TiN (rock salt): the share of N replaced by C required for a prescribed density

For TiN (rock salt), we searched for the share of N replaced by C yielding a density of 5.68 g/cm³ within 0.03 g/cm³, with each run calculated at the LDA level in CP2K 2026.2. Runs can be carried out only at 0, 25, 50, 75 and 100 %, with no intermediate settings.

A first calculation at 100 % gives a value of 5.16 g/cm³. With the first run placed at one end of the range of settings and its result too low, all remaining candidates lie on a single side. Among them, 50 % comes next, and it gives 5.41 g/cm³. The last step went in the right direction but not far enough, so we continued further to 25 %, which gives 5.54 g/cm³. This moves toward the target without reaching it, and the next run, further on at 0 %, yields 5.66 g/cm³. The run at 0 % gives 5.66 g/cm³ and thus meets the target, which completes the search after four runs.